Which biaxial strain in the (110) plane gives SiGe (zinc blende) a density of 3.94 g/cm³? A deviation of up to 0.01 g/cm³ is accepted. The density is calculated with PET-OMAD-S in UPET 0.3.1. The choice of setting is limited to -1.2, 0, +1.2 and +2.4 %.

Start at −1.2 %. This gives 4.01 g/cm³. So far the result is too high. We know that stretching a crystal usually lowers its density. That points to 0 %, which gives 3.94 g/cm³. That is within the tolerance, so no further run is needed. Total: two runs.